**The band gap across crystals of space group R3m: a search for a set value**

The task is to find which of 16 crystals of space group R3m has a band gap of 0.5 eV, within 0.1 eV. The band gap is calculated for one candidate at a time with WC in GPAW. Before these calculations, all structures were relaxed with PBEsol.

The following table lists the mean atomic mass, already known, for each candidate.

```
candidate	mean atomic mass (u)
CaZrO2F2	33.55
Y3AsSe3	82.65
TiGeSn2O8	40.49
MgZnO2	30.42
GaB3SbN3	33.24
In2BiSb	140.09
CoO	37.47
Cd2SeS	83.96
NaBiTeSe	109.64
Ta2Co9W	89.68
ZnHgSeS	94.25
InCdSbS	95.26
GaInBiSb	128.82
Ti2GeSnO8	34.59
Al3AsSe3	56.11
Al2BiSb	96.18
```

The selection relies on a trend seen in earlier results for crystals of space group R3m: a higher mean atomic mass mostly accompanies a smaller band gap.

1. The first calculation, for In2BiSb, gives 0.0 eV.
2. The result is too low. The next candidate therefore has a lower mean atomic mass: GaInBiSb, at 128.82 u, which gives 0.0 eV.
3. With the value too low, the next choice is Al2BiSb, whose mean atomic mass of 96.18 u is lower. The calculation gives 0.5 eV.

This meets the target within the tolerance, and the crystal sought is thus identified.